### The volume per atom of Li2TaNbO6 (R-3) as a function of the biaxial strain in the (0001) plane

Using UPET 0.3.1 with PET-OMAD-S, we search for the biaxial strain in the (0001) plane at which the volume per atom of Li2TaNbO6 (R-3) comes to 10.48 Å³ within 0.03 Å³. We can run calculations at -2.4, -1.2, 0, +1.2 and +2.4 %, and at no other settings.

The search begins at −1.2 %, with a result of 10.41 Å³. It is well established that stretching a crystal usually gives it more volume. With the current value too low, the sensible next choice is +1.2 %, and it yields 10.72 Å³.

The target lies between the results at −1.2 % and +1.2 %, so we try 0 %, which lies between them. It gives 10.57 Å³. No available setting works here. The neighbouring settings −1.2 % and 0 % bracket the target of 10.48 Å³, yet both miss it by more than the tolerance. The closest result comes from −1.2 %, at 10.41 Å³. Drawing a straight line between the two results puts the target at roughly −0.7 %.